At which share of B replaced by P does the distance to the site's neighbours of YRu3B2 (P6/mmm) reach 2.197 Å, within 0.004 Å? This is determined by calculations with MACE-MPA-0 in MACE. No settings other than 0, 8.33, 16.67 and 25 % were considered in the calculations.

The search is started at 16.67 %, where 2.268 Å is obtained. As the value is too high and a single run gives no direction, a further run at 25 % is required. It gives 2.282 Å. Since the last step was in the wrong direction, the next run is made at 8.33 %, on the opposite side. It yields 2.267 Å. Continuing in the same direction, a run at 0 % is made, as the last step fell short. It yields 2.197 Å. The deviation from the target is within the tolerance. The search was therefore closed.

A complete record of the runs, arranged in the order in which they were made, is given in the table below.

```
share replaced (%)  mean distance to neighbours (Å)
16.67                                         2.268
25                                            2.282
8.33                                          2.267
0                                             2.197
```